Finding the strain along [1-100] under uniaxial stress at which ZnS (wurtzite) reaches a target mean nearest-neighbour distance

The mean nearest-neighbour distance of ZnS (wurtzite) should come to 2.3049 Å, within 0.0020 Å. Calculations in UPET 0.3.1 with PET-OMAD-S show at which strain along [1-100] under uniaxial stress this happens. Runs are possible only at -3, -1.5, 0, +1.5 and +3 %.

The first run, at −1.5 %, gives 2.3097 Å. With the value too high, the search turns to −3 %, because stretching a crystal usually moves its atoms apart. The run gives 2.3016 Å. The target, 2.3049 Å, falls between two neighbouring settings, −3 % and −1.5 %. Neither result lies within the tolerance, so no setting fits. −3 % comes nearest with 2.3016 Å. By linear interpolation, the target corresponds to about −2.4 %.